The task is to identify, among 12 crystals that contain arsenic, one with an elastic constant C44 of 30.4 GPa within 2.0 GPa. Calculations with MACE-MPA-0+D3(BJ) in MACE are carried out for one candidate at a time.

The volume per atom of each candidate is known from earlier calculations and is listed below.

```json
[
  {"candidate": "InTl3CdAs4Se (R3m)", "volume per atom (Å³)": 29.65},
  {"candidate": "Al6SbAs5 (P3m1)", "volume per atom (Å³)": 23.58},
  {"candidate": "AlIn2AsP2 (P3m1)", "volume per atom (Å³)": 24.57},
  {"candidate": "B6As5N (P31m)", "volume per atom (Å³)": 12.48},
  {"candidate": "Al5As3P2 (R3m)", "volume per atom (Å³)": 21.66},
  {"candidate": "AlGa2AsP2 (P3m1)", "volume per atom (Å³)": 21.03},
  {"candidate": "Al4GaAs5 (I-4)", "volume per atom (Å³)": 22.80},
  {"candidate": "AlGa4As5 (I-4m2)", "volume per atom (Å³)": 22.84},
  {"candidate": "Sb3AsTe5S (R3m)", "volume per atom (Å³)": 28.71},
  {"candidate": "BiAsTe2S (R3m)", "volume per atom (Å³)": 28.77},
  {"candidate": "In5SbAs4 (R3m)", "volume per atom (Å³)": 29.91},
  {"candidate": "In6SbAs2P3 (P3m1)", "volume per atom (Å³)": 28.13}
]
```

Within crystals that contain arsenic, earlier results suggest that the elastic constant C44 is mostly lower where the volume per atom is larger. The candidates are chosen with this in mind.

The search started from AlGa4As5, for which the calculated elastic constant C44 is 49.0 GPa. Because the result is too high, a candidate with a larger volume per atom followed, namely In6SbAs2P3 with 28.13 Å³. The calculated value is 17.8 GPa. A linear estimate from the last two results suggests a volume per atom of roughly 25.99 Å³. The closest remaining candidate is AlIn2AsP2, with 24.57 Å³, whose calculation yielded 25.0 GPa. Because the result is too low, a candidate with a smaller volume per atom followed, namely Al6SbAs5 with 23.58 Å³. The calculated value is 29.1 GPa. This identifies the crystal sought, and no further candidates need to be examined.